For AsSI (Pnma) we seek the biaxial strain in the (001) plane that brings its density to 4.843 g/cm³, allowing a tolerance of 0.010 g/cm³. The calculations are run with rev-vdW-DF2 in VASP. It should be borne in mind that the computations are limited to -2, -1, 0, +1 and +2 %.

The first run, at 0 %, gives 4.784 g/cm³. Our value is too low at this stage. Since stretching a crystal usually lowers its density, the next setting to try is −1 %, and it gives 4.842 g/cm³. With 4.842 g/cm³ at −1 %, the target of 4.843 g/cm³ is met. In total two runs were needed.